## Selection from crystals that contain tin by formation energy

Which of 15 crystals that contain tin has a formation energy of -3.0322 eV/atom, within 0.1000 eV/atom? To answer this, the formation energy was calculated for one candidate at a time with LAK in VASP 6.6.1. The volume per atom of each candidate, known from earlier calculations, is listed in the following table.

\begin{tabular}{lr}
\hline
candidate & volume per atom (Å³) \\
\hline
Ge3Sn2C3 (P3m1) & 17.7 \\
Rh7Sn (Fm-3m) & 15.2 \\
HfTiSn2O6 (Amm2) & 13.9 \\
ZrSnPb2O6 (I4mm) & 14.6 \\
ZnSnP2 (P-4m2) & 23.5 \\
CdSnP2 (I-42d) & 26.7 \\
Pt3Sn (Cu3Au type) & 17.0 \\
SnSiO4 (I-4) & 17.9 \\
SiGe2Sn (I-42d) & 25.9 \\
Cd4SiSnO8 (P2/m) & 12.2 \\
Li2AuSn (F-43m) & 17.7 \\
Hf2SiSnO8 (I-4m2) & 12.0 \\
SrPtSn3 (I4mm) & 27.5 \\
SnPbSO2 (P4/mmm) & 17.3 \\
Si4Ge7Sn3 (R3m) & 25.6 \\
\hline
\end{tabular}

Among crystals that contain tin, a larger volume per atom has mostly gone with a higher formation energy in earlier results, and the choice of candidates follows this trend. The search opens with SrPtSn3, whose formation energy comes out at -0.5301 eV/atom. As the value is above the target, Rh7Sn is chosen next for its smaller volume per atom of 15.2 Å³, and it gives -0.1336 eV/atom. With Rh7Sn, the result departs from the target instead of approaching it, so the volume per atom cannot be the only factor. As the value is above the target, Hf2SiSnO8 is chosen next for its smaller volume per atom of 12.0 Å³, and it gives -3.1003 eV/atom. Hence this crystal is the one being looked for, and no further candidates need to be examined.